Among 15 crystals that contain zinc, one with a formation energy of -1.117 eV/atom, within 0.100 eV/atom, is wanted. Calculations with PBE in the unnamed code treat one candidate at a time.

Previous calculations supply the volume per atom for all candidates. They are listed below.

| candidate | volume per atom (Å³) |
|---|---|
| NbVZnCdO7 (P1) | 14.6 |
| Mg2ZnCuO4 (Amm2) | 12.7 |
| ZnCo4Pb (P-6m2) | 13.8 |
| ZnPt3 (Cu3Au type) | 15.2 |
| LiZnPt2 (P4/mmm) | 13.7 |
| ZnCdSn2O4 (Cm) | 18.6 |
| Mg2ZnCdO4 (Cm) | 13.3 |
| MgZn3Bi2S (P4/mmm) | 26.7 |
| ZnBe3O4 (I-42m) | 8.1 |
| ZnWO3 (C2/m) | 11.7 |
| ZrZn2AuPd4 (R-3m) | 16.2 |
| Mg4ZnO5 (I4/m) | 9.7 |
| Zn6CdO7 (C2/m) | 10.7 |
| ZnCuPb2O4 (P4/mmm) | 16.5 |
| MgZnSeS (P3m1) | 23.4 |

In earlier results for crystals that contain zinc, the volume per atom and the formation energy mostly rise together, so a larger volume per atom points to a higher formation energy. This rule informs the choice.

Starting with MgZnSeS, we obtain -0.999 eV/atom. The value lies above the target. A smaller volume per atom is called for, and ZnCdSn2O4, at 18.6 Å³, gives -1.136 eV/atom. The tolerance is satisfied. The search ends with this crystal.